Screening crystals of space group P3m1 for a target minimum direct gap

To find a minimum direct gap of 0.54 eV within 0.10 eV among 9 crystals of space group P3m1, candidates are calculated one at a time with HSE06 in VASP 6.6.1. Prior to these calculations, the structures were relaxed with PBE.

The mean atomic mass of each candidate is already known:

| candidate | mean atomic mass (u) |
|---|---|
| BeCd3Se2S2 | 71 |
| Mg3ZnO4 | 25 |
| B3SbP2 | 36 |
| ScGa2N3 | 38 |
| BeCdTeSe | 82 |
| LaAgSeO | 85 |
| ZrSi5Ge6 | 56 |
| Cd2HgTe2S | 119 |
| Mg3Te2Se | 68 |

Earlier results for crystals of space group P3m1 show that those with a higher mean atomic mass mostly have a smaller minimum direct gap, which guides the choice.

1. We start with BeCd3Se2S2, whose minimum direct gap comes out as 1.98 eV.
2. Since the result is too high, we turn to a higher mean atomic mass and take Cd2HgTe2S (119 u). It gives 0.36 eV.
3. The value falls short of the target, so LaAgSeO, with a lower mean atomic mass of 85 u, comes next and gives 0.92 eV.

The search stopped without a match. A mean atomic mass between 85 u and 119 u would be expected from the results and the guiding rule, but no candidate left to try falls in that range. The value closest to it was 0.36 eV, obtained for Cd2HgTe2S.